## Finding the number of layers that gives WSe2 (P6_3/mmc) a target electron affinity

We search for the number of layers that brings the electron affinity of WSe2 (P6_3/mmc) to 3.70 eV ± 0.01 eV. All runs use rVV10 in the unnamed code. Runs are possible only at 1, 2, 3 and 4 layers.

We start at 4 layers. The result is 3.96 eV. The first run was at an end of the available range, and the result came out too high. This leaves settings on one side only. The next choice is 2 layers, which gives 3.83 eV. The step helped but was not enough. A run further on, at 1 layer, gives 3.70 eV. That is close enough to 3.70 eV. No further runs are needed.